BeTe (zinc blende): biaxial strain in the (001) plane needed for a given band gap

Goal: find the biaxial strain in the (001) plane at which the band gap of BeTe (zinc blende) reaches 1.735 eV, within 0.010 eV. Calculated with PBE in Quantum ESPRESSO 7.5. Structures were relaxed beforehand with a different method, PBEsol. We can compute at 0, +0.75, +1.5 and +2.25 % and at no other settings.

At 0 % the value is 1.910 eV.

The value from the first run was too high. That run was already at an end of the available settings. So the search moves to the one side left. Next is +0.75 %, with 1.822 eV.

From a straight line through the last two results: about +1.49 %. Nearest setting, +1.5 %, gives 1.740 eV.

This is within the tolerance of the target. The search ends.

Table of runs, in order:

```
strain (%),band gap (eV)
0,1.910
0.75,1.822
1.5,1.740
```